We look for the biaxial strain in the (001) plane at which MgAlGaO4 (Imma) has a minimum direct gap of 3.89 eV, within 0.02 eV, and run PBEsol calculations in ABINIT to find it. Runs exist only at the following settings: -1.5, 0, +1.5 and +3 %.

Starting at +1.5 %, the calculation gives 3.73 eV. Too low, but one run leaves the direction unknown. We therefore run at −1.5 %, which yields 4.05 eV. A straight line through the last two runs reaches the target at about 0.0 %. The nearest available setting is 0 %, which gives 3.89 eV. That matches the target of 3.89 eV within the tolerance, and the search ends after three runs.